## Adjusting the strain along [1-100] under uniaxial stress to obtain the required volume per atom in NiO (R-3m)

The question addressed here is which strain along [1-100] under uniaxial stress gives NiO (R-3m) a volume per atom of 8.991 Å³, to within 0.006 Å³. Runs are carried out with HSE06 in the unnamed code. Calculations can be run only at the following settings: -3, -2, -1 and 0 %.

A first calculation at 0 % returns 9.098 Å³. It is known that stretching a crystal usually gives it more volume. With the present value too high, the search therefore moves to -1 %, which returns 9.060 Å³. The last two points, joined by a straight line, meet the target at around -2.8 %. Taking the nearest available setting, -3 %, the result is 8.987 Å³. This run, at -3 %, gives 8.987 Å³, which is close enough to 8.991 Å³. The search took three runs.